To find which of 11 films with (001) faces reached an ionisation energy of 4.85 eV, within 0.10 eV, candidates were calculated singly with r2SCAN in VASP. For each candidate, the mean nearest-neighbour distance was known from previous calculations. These values are collected in the following table.

```
candidate,crystal structure,film,mean nearest-neighbour distance (Å)
SiO2(001),P4_12_12,8.9 Å,1.583
HfO2(001),Pbca,10.1 Å,2.034
GaAs(001),Pa-3,3.5 Å,2.396
GeO2(001),rutile,5.8 Å,1.791
SnS2(001),Fd-3m,10.4 Å,2.525
Pb3Se2S(001),Immm,12.8 Å,2.852
ZnS(001),P4_2/mnm,15.2 Å,2.277
ScGaO3(001),Pnma,10.0 Å,1.975
RbI(001),–,"8 Å, Rb at the surface",3.630
PbS(001),rock salt,18.0 Å,2.764
ZrTiO4(001),C2/m,21.7 Å,1.936
```

For films with (001) faces, earlier results suggested that a larger mean nearest-neighbour distance usually meant a lower ionisation energy, so the search followed that lead.

First came SnS2(001), and its ionisation energy turned out to be 6.21 eV. With the result too high, the next pick was Pb3Se2S(001), whose mean nearest-neighbour distance was larger at 2.852 Å. It gave 4.85 eV. The calculation for Pb3Se2S(001) gave 4.85 eV, within the tolerance, so the search ended there after two runs.